We sought, among 11 crystals that contain boron, a crystal with a formation energy of -0.4608 eV/atom to within 0.0400 eV/atom. Candidates were calculated one after another with PBEsol using VASP.

As a starting point, the table below lists the volume per atom of each candidate as obtained in earlier calculations.

```
candidate  structure  volume per atom (Å³)
In5BP3N3          Cm                  18.0
MgInB2C2        Pmm2                  11.6
Mn2GeB        Pmn2_1                  10.8
RuOsB4          Pmm2                   9.0
MnCr4FeB4       P4/m                   8.5
TiMnB2O6         R-3                   9.3
B8As3PN4         R3m                   9.4
Tl2BC2        I4/mmm                  14.9
Co8BN          P-42m                  10.2
TiNi5Si2B       Amm2                  10.6
ScBN2           R-3m                   8.2
```

For crystals that contain boron, earlier results indicate that the formation energy is mostly higher where the volume per atom is larger. The search made use of this relation.

1. For In5BP3N3, the first candidate, the calculation yields 0.1733 eV/atom.
2. With the value above the target, the search moved to Tl2BC2, a crystal with a smaller volume per atom (14.9 Å³), which gives 1.1805 eV/atom.
3. The outcome for Tl2BC2 does not follow the rule of thumb, suggesting that the volume per atom accounts for only part of the variation. To lower the result, we selected a crystal with a smaller volume per atom: B8As3PN4, at 9.4 Å³. Its calculation yields -0.0341 eV/atom.
4. Since the result is too high, ScBN2, whose volume per atom is smaller at 8.2 Å³, was calculated next, giving -0.4311 eV/atom.

The search concludes with ScBN2, whose value of -0.4311 eV/atom meets the target after four runs.